This search uses PBE in Quantum ESPRESSO 7.5 to find out at which strain along [001] under uniaxial stress the volume per atom of AlGa4SbAs4 (Imm2) comes to 24.767 Å³, within 0.020 Å³. For this, the options are -3.6, -2.4, -1.2 and 0 %, with nothing outside that list.

First up is 0 %, giving 24.876 Å³. -1.2 % comes next, because the value is too high and stretching a crystal usually gives it more volume. This run gives 24.760 Å³. That is within tolerance of the target, so the search stops here after two runs. Interpolated between the runs, the precise target of 24.767 Å³ corresponds to about -1.13 %.